Search for the share of Co replaced by Ir that gives CoSn (P6/mmm) the wanted lattice parameter a

Using the unnamed code with r2SCAN, a series of runs for CoSn (P6/mmm) was made to locate the share of Co replaced by Ir that gives a lattice parameter a of 5.3664 Å to within 0.0200 Å. Only the settings 0, 33.3, 66.7 and 100 % were accessible in the calculations.

At 0 %, the initial value is 5.2422 Å. Here the opening run sat at a limit of the range and came out too low. The search therefore turns to the remaining side, where 66.7 % gives 5.5339 Å.

Next, 33.3 % is chosen as the available setting nearest to 28 %, where a straight line through the last two results meets the target. It gives 5.3740 Å. That is close enough to 5.3664 Å, and the search concludes after three runs.